We looked for the biaxial strain in the (0001) plane that brings the density of W3MoS8 (R3m) to 7.311 g/cm³ (tolerance 0.010 g/cm³), calculating with PBE+D3(BJ) in GPAW 26.7.0. Calculations can only be run at the following settings: -2.25, -1.5, -0.75 and 0 %.

The first run, at 0 %, gives 7.226 g/cm³.

At this stage the value is too low. Given that stretching a crystal usually lowers its density, the next setting is −1.5 %, at 7.390 g/cm³.

A straight line through the last two runs reaches the target at about −0.78 %. The nearest available setting is −0.75 %, which gives 7.308 g/cm³.

Close enough to 7.311 g/cm³, so the search is complete.